## Finding the biaxial strain in the (001) plane that gives BaSrCa2Ti4O12 (I4/mmm) the wanted density

The task is to find the biaxial strain in the (001) plane at which the density of BaSrCa2Ti4O12 (I4/mmm) reaches 4.774 g/cm³, within 0.010 g/cm³. We answer this with r2SCAN calculations in the unnamed code. Calculations are limited to this set: 0, +1, +2 and +3 %.

At 0 %, our first calculation gives 4.810 g/cm³.

A value that is too high has to be corrected, and because stretching a crystal usually lowers its density, the correction means going to +1 %. That run gives 4.743 g/cm³. No available setting hits the target. The settings 0 % and +1 % are neighbours, and 4.774 g/cm³ falls between their results without either coming close enough. The best we have is +1 %, which gives 4.743 g/cm³. Interpolating linearly between them, the target would be reached at about +0.5 %.